Determination of the share of In replaced by Al that yields a target density in GaIn2Sb3 (Cc)

For GaIn2Sb3 (Cc), the share of In replaced by Al is sought that yields a density of 5.25 g/cm³, with a tolerance of 0.05 g/cm³. Answers are obtained from PET-OMAD-S calculations carried out with UPET 0.3.1. The available runs are restricted to settings of 0, 25, 50, 75 and 100 %.

An initial calculation at 75 % yields 4.96 g/cm³. The value lies below the target. To establish the direction of change, a second run at 50 % is made, giving 5.22 g/cm³. The result agrees with the target of 5.25 g/cm³ within the tolerance, which concludes the search.